Here we search for one setting. What strain along [001] under uniaxial stress brings the Fermi velocity of ZrTiN2 (P4/mmm) to 7.69 ×10⁵ m/s? We accept any result within 0.01 ×10⁵ m/s. The runs use GPAW 26.7.0 with PBEsol. We can only run the calculation at a fixed set of settings. These are -1.5, -1, -0.5 and 0 %.

The first run is at 0 %. It gives 7.58 ×10⁵ m/s.

The first run sat at the edge of the available settings. Its result was too low, so every remaining candidate lies on one side. We try -1 % and get 7.70 ×10⁵ m/s.

That is within the tolerance, so the search ends.

We can go one step further on paper. Interpolating between runs, 7.69 ×10⁵ m/s exactly would come at about -0.917 %.